We want the strain along [110] under uniaxial stress at which Ca3SbN (Pm-3m) has a transverse strain of 0.31 %, to within 0.03 %, and we find it with PBE calculations in CP2K. Runs are possible at -2, -1, +1 and +2 %, and at no other settings.

The first run, at −1 %, gives 0.16 %. The value so far is too low. Since a crystal that is stretched in one direction usually shrinks across it, the next setting to try is −2 %, which gives 0.33 %.

This meets the target of 0.31 % within the tolerance, so no further runs are needed. In all, the search took two runs. Interpolated between the runs, the precise point for 0.31 % lies near −1.88 %.